**Step by step: reaching a chosen density in Ga2InSbP2 (Imm2) by changing the biaxial strain in the (010) plane**

At which biaxial strain in the (010) plane does the density of Ga2InSbP2 (Imm2) reach 4.847 g/cm³, within 0.007 g/cm³? We answer this with calculations using r2SCAN in VASP. Runs are available at 0, +0.5, +1 and +1.5 % and at no other settings.

To begin, we try +1 %. The result is 4.869 g/cm³. The value so far is too high. We know that stretching a crystal usually lowers its density, so the next setting to try is +1.5 %. It gives 4.832 g/cm³. No setting reaches the target within the tolerance. The target of 4.847 g/cm³ lies between the results for the neighbouring settings +1 % and +1.5 %, but neither result is close enough. The closest is +1.5 %, with 4.832 g/cm³. A straight line between the two results reaches the target at about +1.30 %.